Calculations with PBEsol in FLEUR MaX-R8.1 are used to find, among 13 crystals that contain magnesium, one whose minimum direct gap is 2.92 eV within 0.10 eV. Candidates are taken one at a time. The structures used had previously been relaxed with r2SCAN. The search is guided by the mean atomic mass, known for all candidates and given below.

| candidate | structure | mean atomic mass (u) |
|---|---|---|
| Mg2SeS | P-4m2 | 39.9 |
| CsMgSb | P4/nmm | 93.0 |
| MgSc2S4 | spinel | 34.6 |
| Mg3ZnSi2O8 | R-3m | 23.0 |
| BaMg2N2 | P-3m1 | 42.8 |
| Mg5ZnS6 | C2/m | 31.6 |
| KMgF3 | cubic perovskite | 24.1 |
| MgSe | zinc blende | 51.6 |
| MgCu2SiSe2S2 | Fmm2 | 50.2 |
| CsMgBiH6 | P3m1 | 41.4 |
| MgCdSeS | Pmm2 | 61.9 |
| MgGeO3 | Cmcm | 29.0 |
| SrMgO2 | P4/mmm | 36.0 |

Earlier results for crystals that contain magnesium show that those with a higher mean atomic mass mostly have a smaller minimum direct gap. This trend, which holds for crystals that contain magnesium, guides the choice of candidates. Beginning with Mg3ZnSi2O8, the result is 3.72 eV. Too high, so the search moves to a higher mean atomic mass. Mg5ZnS6, at 31.6 u, yields 2.12 eV. The last two results, taken on a straight line, point to a mean atomic mass of about 27.3 u. Of those still untried, MgGeO3 (29.0 u) lies closest, and it gives 2.92 eV. Being within the tolerance, this crystal satisfies the search, and no further candidates are examined.